A screen of crystals of two elements for a chosen elastic constant C12

Which of 13 crystals of two elements has an elastic constant C12 of 172 GPa, within 8 GPa? We calculate the elastic constant C12 with PBEsol in the unnamed code, one candidate at a time.

From earlier calculations, the mean nearest-neighbour distance of each candidate is known:

```
candidate    structure  mean nearest-neighbour distance (Å)
PdSn2         fluorite                               2.7903
TaNi            P4/nmm                               2.5627
InSb       zinc blende                               2.8226
NbMo         CsCl type                               2.7667
InAs       zinc blende                               2.6358
Sc3O            P6_322                               2.2222
VS2             rutile                               2.2736
IrO2            rutile                               1.9527
ThBi         CsCl type                               3.3657
HfO2          P4_2/nmc                               2.0614
TaIr            P4/mmm                               2.7843
Ta3Nb            Fm-3m                               2.8398
Ga7In           I4/mmm                               2.8800
```

Earlier results for crystals of two elements show that a larger mean nearest-neighbour distance mostly goes with a lower elastic constant C12. This guides the choice.

The search begins with HfO2, which gives 240 GPa. This is too high. So the next crystal should have a larger mean nearest-neighbour distance. We take VS2, with mean nearest-neighbour distance 2.2736 Å. It gives 193 GPa. Since the result is too high, we choose a crystal with a larger mean nearest-neighbour distance. This is TaNi, at 2.5627 Å. Its result is 206 GPa. TaNi breaks the rule of thumb. Its result moved away from the target. Clearly mean nearest-neighbour distance is not the only factor. We go on. Since the result is too high, we choose a crystal with a larger mean nearest-neighbour distance. This is TaIr, at 2.7843 Å. Its result is 167 GPa. This crystal meets the target of 172 GPa. The search ends after four runs.